## Searching crystals of four elements for a given Young's modulus

The task is to find a crystal with a Young's modulus of 62 GPa, within 10 GPa, among 14 crystals of four elements. Each candidate is calculated separately with MACE-MPA-0 in MACE.

Previous calculations supply the volume per atom for all candidates. They are listed below.

\begin{tabular}{lr}
\hline
candidate & volume per atom (Å³) \\
\hline
Mg2Cd3HgTe6 (Cm) & 36.2 \\
ZrHfVN3 (Imm2) & 11.2 \\
LaAl2BiO6 (P4/mmm) & 11.1 \\
GaIn2B2Sb5 (Imm2) & 26.9 \\
TiNbCo8W2 (R3m) & 12.4 \\
Ba2SrPbO (P4/mmm) & 32.1 \\
LaYTi2O6 (P-3m1) & 13.6 \\
BaSrCu2O4 (Amm2) & 16.0 \\
CrW2As2C (Amm2) & 14.0 \\
CsLaHf2O6 (P4/mmm) & 14.5 \\
CdHg3Te3S (Pmm2) & 34.4 \\
ZnInCdNi (P4mm) & 17.3 \\
Tl9Sb2AsS9 (P3m1) & 30.0 \\
ScAl2InO6 (R32) & 10.6 \\
\hline
\end{tabular}

Among crystals of four elements, a larger volume per atom has in earlier results mostly gone together with a lower Young's modulus. The search draws on this tendency.

A first calculation for TiNbCo8W2 gives a Young's modulus of 234 GPa. Since the value is too high, the next candidate should have a larger volume per atom. For GaIn2B2Sb5 (26.9 Å³), the result is 54 GPa. The result falls within the tolerance around the target. This crystal is therefore the one looked for, found after two runs.